Finding the shear strain between [1-100] and [11-20] for a target mean nearest-neighbour distance in SiC (P6_3mc)

For SiC (P6_3mc), the mean nearest-neighbour distance depends on the shear strain between [1-100] and [11-20]. This search finds the shear strain between [1-100] and [11-20] that gives a mean nearest-neighbour distance of 1.8769 Å, within 0.0009 Å. The calculations are done with EDIP in LAMMPS. Runs are possible only at the following settings: 0, +1.5, +3 and +4.5 %.

The first run is at +4.5 %. It gives 1.8751 Å.

The first run used the setting at one end of the range, and its value is too low. Only settings on one side of it remain. The next run uses +1.5 %. It gives 1.8841 Å.

Since the target lies between the values at +1.5 % and +4.5 %, the search narrows to that range. The next setting is +3 %. It gives 1.8795 Å.

The results for the neighbouring settings +3 % and +4.5 % enclose the target of 1.8769 Å. Both lie outside the tolerance. The workflow reports +4.5 % as the closest, with 1.8751 Å. A straight line through the two results crosses the target at about +3.9 %.

The table that follows gives all runs in the sequence in which they were carried out.

| strain (%) | mean nearest-neighbour distance (Å) |
|---|---|
| 4.5 | 1.8751 |
| 1.5 | 1.8841 |
| 3 | 1.8795 |